Among 17 crystals that contain bismuth, we look for one with a volume per atom of 18.9 Å³ ± 0.9 Å³. Candidates are calculated one by one with PET-OMat-S in UPET. The following table gives the mean atomic mass, already known, for each candidate.

| candidate | structure | mean atomic mass (u) |
|---|---|---|
| Al4Bi2SbP | Pmm2 | 85 |
| InCo6BiN2 | P4/mmm | 71 |
| Nd2GaAu2Bi | P-6m2 | 160 |
| Bi3Sb4Cl3 | C2/m | 122 |
| CaCuBi | P6_3/mmc | 104 |
| TaNb3Bi2As2 | Cm | 128 |
| CeCuBi | half-Heusler | 138 |
| Na2ScBiSb | P4/nmm | 84 |
| YScPt2Bi2 | P-4m2 | 157 |
| GeBi3 | Cm | 175 |
| LaAl2BiO6 | Fm-3m | 50 |
| ZnBiS | Pnma | 102 |
| BaSrFeBiO6 | F-43m | 59 |
| In3TlBi2Sb2 | Cm | 151 |
| NaBi2 | cubic Laves | 147 |
| Zr6BiSb | P-6m2 | 110 |
| NiCuSnBi | Pmm2 | 112 |

The choice follows a trend from earlier results for crystals that contain bismuth: where the mean atomic mass is higher, the volume per atom is mostly larger as well. TaNb3Bi2As2 is calculated first and gives 20.6 Å³. The last result is above the target, so NiCuSnBi follows, whose mean atomic mass of 112 u is lower. It yields 19.5 Å³. With this result, the crystal fits the target of 18.9 Å³, and no further candidates are needed. The search took two runs.